Calculations with PBEsol, performed with VASP, are used to establish at which pressure the basal-plane Drude plasma energy of CuPt (R-3m) comes to 8.23 eV within 0.01 eV. The settings open to calculation are restricted to 0, 3, 6, 9 and 12 GPa.

The search is begun at 6 GPa, where 8.10 eV is obtained. This value is too low. Since a single run does not show in which direction to proceed, a second run is made at 0 GPa. It gives 7.94 eV. A linear estimate from the last two runs places the target at about 10.9 GPa. The run is therefore made at 12 GPa, the nearest available setting, and yields 8.23 eV. Since this falls within the tolerance, the search is complete, three runs having been made.

For reference, the runs are summarised below in the sequence in which they were made.

| pressure (GPa) | basal-plane Drude plasma energy (eV) |
|---|---|
| 6 | 8.10 |
| 0 | 7.94 |
| 12 | 8.23 |